# The shear strain between [001] and [110] at which KTaO3 (cubic perovskite) reaches a chosen minimum direct gap

The question was at which shear strain between [001] and [110] the minimum direct gap of KTaO3 (cubic perovskite) comes to 3.579 eV, within 0.010 eV. I answered it by calculations with TASK in GPAW. The crystal structures had been relaxed beforehand with r2SCAN. The calculations can only be carried out at 0, +1.8, +3.6 and +5.4 %, so the answer is limited to these settings.

The calculation at 0 %, the first of the series, gave 3.812 eV. With the extreme setting of the first run giving too high a result, every remaining candidate lay on a single side of it. Of these, +3.6 % was tried next, and the calculation returned 3.665 eV.

On a straight line through the two latest runs, the target falls at about +5.7 %. The run at +5.4 %, the closest available, gave 3.579 eV. With this result the target is met within the tolerance, after three runs.